This search varies the biaxial strain in the (001) plane for MgGa2Se2S2 (C2). The target is a volume per atom of 24.952 Å³, give or take 0.030 Å³. The calculations use CHGNet 0.3.0 in the chgnet package. The settings available for runs are 0, +0.75, +1.5 and +2.25 %, and no others.

The first run, at 0 %, gives 24.743 Å³. The current value is too low. The next setting follows from physics, because stretching a crystal usually gives it more volume. We choose +0.75 %. It yields 24.959 Å³. With 24.959 Å³ at +0.75 %, the target is met after two runs. Interpolated, the point where the value equals 24.952 Å³ lies near +0.726 %.